Runs with MACE-MPA-0 in MACE 0.3.16 are used to find the biaxial strain in the (001) plane that brings the volume per atom of Si3SnO8 (P2/m) to 9.278 Å³, within 0.020 Å³. The choice is limited to -1.6, -0.8, 0, +0.8 and +1.6 %, since runs are possible only there.

The search starts at 0 %, which gives 9.121 Å³. So far the result is too low, and stretching a crystal usually gives it more volume. The search therefore continues with +1.6 %, giving 9.276 Å³. The search therefore ends, since the result is within the tolerance.